The target is a formation energy of -0.2824 eV/atom, with a tolerance of 0.0600 eV/atom. We compute candidates from 15 crystals of space group Cm one after the other, using PET-MAD-S 1.6 in UPET. For each candidate, the volume per atom is known from earlier calculations. The table lists these values.

| candidate | volume per atom (Å³) |
|---|---|
| Y2In3BN6 | 14.6 |
| AlGa2Cd3Bi3Te3 | 33.7 |
| TaNb5N6 | 10.9 |
| GeSn3C6 | 16.1 |
| LaAl2GaSb4 | 30.7 |
| Ge2Bi2Te5 | 33.4 |
| Ta2Nb3N5 | 10.8 |
| NaLiSi4N6 | 10.2 |
| Ge5Sn7 | 30.2 |
| Y2ScAlGaN5 | 11.9 |
| Al3Ga3AsP5 | 20.8 |
| Al7AsP6 | 20.8 |
| SiGe2Sn3 | 28.3 |
| WMoP3N | 13.5 |
| Mg2SeS | 24.5 |

The choice follows a trend seen in earlier results for crystals of space group Cm. Those with a larger volume per atom mostly also have a higher formation energy.

We begin with GeSn3C6 and find 0.8766 eV/atom. This is too high, so we take a crystal with a smaller volume per atom next: Ta2Nb3N5, whose volume per atom is 10.8 Å³. It gives -1.3699 eV/atom. A straight line through the last two results puts the target at a volume per atom of about 13.4 Å³. Among the remaining candidates WMoP3N comes nearest (13.5 Å³), and it gives -0.2781 eV/atom. That is within the tolerance, so the search has found its crystal.